### Exercise: finding a wanted longitudinal speed of sound among crystals of space group R3m

There are 12 candidates, all of them crystals of space group R3m. We want one with a longitudinal speed of sound of 5.85 km/s, accurate to 0.10 km/s. The calculations use PET-OMat-S, run in UPET. The mean atomic mass of each candidate is already known. It is listed below.

| candidate | mean atomic mass (u) |
|---|---|
| ZnIn3Pt2 | 133.33 |
| Al4As2PN | 37.84 |
| Ti4CrFe2Ni | 51.73 |
| CdPb4Te4S | 148.37 |
| InBSbN | 65.35 |
| MgZn4Te5 | 92.38 |
| CaSiGe | 46.93 |
| MgCuSe2 | 61.45 |
| Si5Sn2 | 53.98 |
| Lu3AsSe3 | 119.53 |
| Sc3HfCu8 | 68.48 |
| Al2AsP | 39.96 |

Earlier results for crystals of space group R3m show a trend. Those with a higher mean atomic mass mostly have a lower longitudinal speed of sound. We use this to guide the choice. Step 1: calculate Al2AsP. The result is 6.60 km/s. This is too high. So we choose a crystal with a higher mean atomic mass: MgCuSe2, with 61.45 u. It gives 3.91 km/s. A straight line through the last two results puts the target at a mean atomic mass of about 45.95 u. Of the remaining crystals, CaSiGe comes nearest, with 46.93 u. It gives 5.70 km/s. Consider the range that the search rule and the earlier results allow. The wanted mean atomic mass lies between 39.96 u and 46.93 u. We check the untried candidates against this range. None of them falls inside it. The best result remains 5.70 km/s, obtained for CaSiGe.